With PBE in CP2K, the density of 9 crystals that contain lead is calculated in turn to find one within 0.100 g/cm³ of 8.330 g/cm³. The candidates and their known mean atomic mass are as follows:

```json
[
  {"candidate": "SrZr2Nb2Pb2O12", "structure": "R-3m", "mean atomic mass (u)": 55.9},
  {"candidate": "SrZrTiPbO6", "structure": "Pmm2", "mean atomic mass (u)": 53.0},
  {"candidate": "PbSb", "structure": "rock salt", "mean atomic mass (u)": 164.5},
  {"candidate": "TiPbN2", "structure": "R-3m", "mean atomic mass (u)": 70.8},
  {"candidate": "Si4Ge5Pb", "structure": "Cm", "mean atomic mass (u)": 68.3},
  {"candidate": "HfPbO3", "structure": "I4/m", "mean atomic mass (u)": 86.7},
  {"candidate": "SiGePbO6", "structure": "P2", "mean atomic mass (u)": 44.9},
  {"candidate": "GePb2C", "structure": "P-4m2", "mean atomic mass (u)": 124.8},
  {"candidate": "GePb2C", "structure": "P6_3mc", "mean atomic mass (u)": 124.8}
]
```

Earlier results for crystals that contain lead show that those with a higher mean atomic mass mostly have a higher density. This guides the choice. The first candidate is SrZr2Nb2Pb2O12, with a density of 6.397 g/cm³. The value is too low, so HfPbO3 is tried next for its higher mean atomic mass of 86.7 u. It gives 8.357 g/cm³. This is the crystal that was looked for, and the search ends.